## Screening crystals of space group Pm for a chosen value of minimum direct gap

The question is which of 9 crystals of space group Pm reaches a minimum direct gap of 1.52 eV within 0.07 eV. Each candidate gets its own r2SCAN calculation in GPAW. The mean atomic mass is already known for every candidate and is listed below.

```
candidate,mean atomic mass (u)
ZrSi2GeO8,29
TiWO5,45
SiGe2Sn3N8,46
Zr3TiS2O6,40
Zr3TiTe2O6,56
Si2GeSnO8,31
In6As5P,91
Zr3TiSe2O6,48
Si7Ge,34
```

I rely on a trend seen in earlier results for crystals of space group Pm: those with a higher mean atomic mass mostly have a smaller minimum direct gap. I start with Zr3TiS2O6, which gives 2.06 eV. Too high, so I move to a higher mean atomic mass and pick Zr3TiSe2O6 (48 u). The result is 1.40 eV. Going by a straight line through the last two results, the target lies near a mean atomic mass of 47 u. The closest remaining candidate is SiGe2Sn3N8, at 46 u, which gives 1.50 eV. This is the crystal I was looking for.